We seek a crystal among 10 crystals of three elements with a mean nearest-neighbour distance of 2.839 Å, within 0.040 Å. The mean nearest-neighbour distance is computed for one candidate at a time. The calculations use SevenNet-0 in SevenNet.

We already know the mean atomic mass of every candidate. The table lists these values.

```
candidate  structure  mean atomic mass (u)
Pd5Pt3Mo4         C2                125.10
CuSiO3          Imm2                 27.93
MnNi2Sn      Heusler                 72.76
ZrWN            P3m1                 96.36
Zr3Sn3N8        R-3m                 52.99
Al2Ga3P5         R3m                 41.80
Zr3SiO8         Pmmm                 35.81
AuPdSn8         C222                125.31
AlPO4        P-42_1m                 20.33
Ti4AlRu5      P4/mmm                 72.38
```

The choice rests on earlier results for crystals of three elements. There, a higher mean atomic mass mostly comes with a larger mean nearest-neighbour distance. We start with Zr3SiO8. The result is 2.074 Å. The value falls short of the target. We pick a higher mean atomic mass. Pd5Pt3Mo4 has 125.10 u and yields 2.722 Å. The value is too low. We choose AuPdSn8, whose mean atomic mass is higher, at 125.31 u. It returns 2.838 Å. This crystal fits. The search is complete after three runs.